A crystal with a set minimum direct gap among crystals of space group Cm

Candidates: 14 crystals of space group Cm. Wanted: a minimum direct gap of 2.379 eV, tolerance 0.090 eV. The minimum direct gap is computed candidate by candidate with TPSS in VASP 6.6.1. The input structures had been relaxed with PBEsol first.

Already available for all candidates: the mean atomic mass.

```json
[
  {"candidate": "GeSnTe2", "mean atomic mass (u)": 111.6},
  {"candidate": "Sn4Se3S5", "mean atomic mass (u)": 72.7},
  {"candidate": "LaAs3O8", "mean atomic mass (u)": 41.0},
  {"candidate": "LaSb3O8", "mean atomic mass (u)": 52.7},
  {"candidate": "MgAl4SnN6", "mean atomic mass (u)": 27.9},
  {"candidate": "Al2GaInSb4", "mean atomic mass (u)": 90.7},
  {"candidate": "GaAlAs2", "mean atomic mass (u)": 61.6},
  {"candidate": "Ti3GeO8", "mean atomic mass (u)": 28.7},
  {"candidate": "Al4Sb3As", "mean atomic mass (u)": 68.5},
  {"candidate": "Al3GaIn2N6", "mean atomic mass (u)": 38.7},
  {"candidate": "Ge2Bi2Te3Se2", "mean atomic mass (u)": 122.7},
  {"candidate": "Sc4InBN6", "mean atomic mass (u)": 32.5},
  {"candidate": "AlGa2InS6", "mean atomic mass (u)": 47.4},
  {"candidate": "Zn4HgSe2S3", "mean atomic mass (u)": 71.6}
]
```

For crystals of space group Cm, earlier results link mean atomic mass and minimum direct gap. A higher mean atomic mass mostly means a smaller minimum direct gap. The next candidate is chosen on that basis.

The search starts with Ge2Bi2Te3Se2, which gives 0.408 eV. The result is below the target. LaSb3O8 has a lower mean atomic mass (52.7 u) and is tried next. It gives 2.437 eV. The target was 2.379 eV. This crystal meets it. No further candidates are needed.